# Strain along [1-100] under uniaxial stress and the volume per atom of Ag (R-3m)

Using VASP 6.6.1 with PBEsol, runs for Ag (R-3m) at different values of strain along [1-100] under uniaxial stress are made until the volume per atom comes within 0.010 Å³ of 16.724 Å³. Of all possible settings, only -3, -1.5, 0, +1.5 and +3 % can be used in a run.

The search starts at 0 %, which gives 16.646 Å³. Result too low at this point. It is known that stretching a crystal usually gives it more volume. Following that, +3 % was tried and gave 16.799 Å³. Fitting a straight line to the last pair of runs points to about +1.5 %. At +1.5 %, the nearest setting on offer, the result is 16.726 Å³. That is within tolerance, so the search stops here.